HgZnTe2 (P-4m2): the share of Te replaced by Bi that gives a distance to the site's neighbours of 2.783 Å within 0.001 Å is sought. Each run uses PBE in the unnamed plane-wave code. We can compute at 0, 5, 12.5 and 25 %, and at no setting in between.

Starting at 25 %: 2.812 Å. Too high on the first run, which already used an extreme setting. The search can only continue on the opposite side. 12.5 % gives 2.786 Å. Moving further in the same direction, to 5 %: 2.783 Å. This is within tolerance of the target, so the search ends.